We wanted to find the share of Ga replaced by In at which GaS (single layer) had a lattice parameter b of 6.42 Å, give or take 0.02 Å. For that we ran SevenNet-0 in SevenNet. Only the settings 0, 25, 50, 75 and 100 % are admissible for the calculations.

To begin with we ran at 0 %, and the result was 6.30 Å. That first run, at the outermost setting, gave a value that was too low. Nothing lay past it, so we went the other way to 50 %, and the result was 6.57 Å. The linear estimate from the last two runs put the target at about 22 %, so we went to 25 %, the nearest available setting. That gave 6.43 Å. So we had hit the target within the tolerance and stopped.